### FeSi (P2_13): solving for the strain along [110] under uniaxial stress that yields a given mean nearest-neighbour distance

At what strain along [110] under uniaxial stress does FeSi (P2_13) reach a mean nearest-neighbour distance of 2.269 Å, to within 0.001 Å? To find out, we run PBEsol calculations in VASP 6.6.1 at several settings. You can choose from -1.5, 0, +1.5 and +3 %. Other settings cannot be run.

We start at 0 % and get 2.260 Å.

So far the value is too low, and stretching a crystal usually moves its atoms apart. That points to +1.5 % as the next setting, and it gives 2.265 Å.

The last two results, joined by a straight line, point to about +2.7 %. Running at the nearest available setting, +3 %, gives 2.268 Å.

The result falls within the tolerance, which completes the search.